The effective hole mass of 10 crystals that contain yttrium is calculated one by one with PBE (CP2K) until one reaches 0.36 mₑ within 0.03 mₑ. Relaxation was done separately, with PBEsol. Earlier calculations give the following minimum direct gap for the candidates.

```
candidate	structure	minimum direct gap (eV)
YAlN2	Pm	1.001
YScGaN3	Imm2	1.607
YScN2	P3m1	1.966
YScAl2O6	I-42m	3.036
YSc2InN4	Cm	0.765
Y3ScGa4In4N12	P3m1	1.395
YScGaN3	Cmmm	0.577
YSc3O6	R3	4.373
Y2Sc2InN5	R-3m	1.211
LaY3O6	P3m1	4.373
```

Previous results for crystals that contain yttrium: larger minimum direct gap, mostly larger effective hole mass. Used to order the candidates. First candidate: YScGaN3 (Imm2). Effective hole mass: 0.57 mₑ. Too high, so the search moves to a smaller minimum direct gap. YScGaN3 (Cmmm), with 0.577 eV, gives 0.37 mₑ. This crystal fits. No further candidates checked.